The aim is to identify, among 8 crystals that contain copper, a crystal with a maximum zone-centre phonon frequency without LO shift within 10.0 cm⁻¹ of 290.5 cm⁻¹. The maximum zone-centre phonon frequency without LO shift is obtained with PBE+D3(BJ) in VASP for a single candidate at a time. Listed below is the mean nearest-neighbour distance of each candidate, as found in earlier calculations.

| candidate | mean nearest-neighbour distance (Å) |
|---|---|
| GaCuO2 (P4mm) | 2.00 |
| CuBr (I4_1/amd) | 2.26 |
| CuBi2 (I4/mmm) | 2.94 |
| CuCl (P4/nmm) | 2.38 |
| CuI (P4/nmm) | 2.65 |
| CuSbPCl (P3m1) | 2.55 |
| KCuH2O2 (C2) | 1.40 |
| CuHgBr2 (P-4m2) | 2.83 |

For crystals that contain copper, previous results indicate that the maximum zone-centre phonon frequency without LO shift is mostly lower where the mean nearest-neighbour distance is larger. The choice of the next candidate is based on this trend.

The first calculation concerns KCuH2O2, and the result is 3558.7 cm⁻¹. This is too high, so a crystal with a larger mean nearest-neighbour distance is taken next: CuHgBr2, whose mean nearest-neighbour distance is 2.83 Å. It gives 144.0 cm⁻¹. The last two results, joined by a straight line, suggest a mean nearest-neighbour distance of about 2.77 Å. Among the candidates not yet calculated, CuI (2.65 Å) is closest. It gives 155.2 cm⁻¹. Since the value is too low, CuSbPCl is calculated next, its mean nearest-neighbour distance (2.55 Å) being smaller. The result is 320.7 cm⁻¹. The search is concluded with a negative result. According to the results so far and the rule applied, the mean nearest-neighbour distance of the sought crystal ought to lie in the interval from 2.55 Å to 2.65 Å. Every untried candidate lies outside it. The closest value recorded is 320.7 cm⁻¹, for CuSbPCl.